The task in this entry is to find the biaxial strain in the (0001) plane at which the mean nearest-neighbour distance of GaInSe2 (R3m) comes to 2.5973 Å, with a tolerance of 0.0010 Å. I use PBE+D3(BJ) in VASP. For this question I am restricted to runs at 0, +1, +2 and +3 %.

The first run, at +1 %, gives 2.5799 Å. So far the result is too low. It is known that stretching a crystal usually moves its atoms apart. This points me to +2 %, and that run gives 2.5884 Å. On a straight line through the last two runs the target lies at about +3.0 %, so I go to +3 %, the nearest setting on offer. It gives 2.5973 Å. This meets the target of 2.5973 Å within the tolerance, so no further run is needed.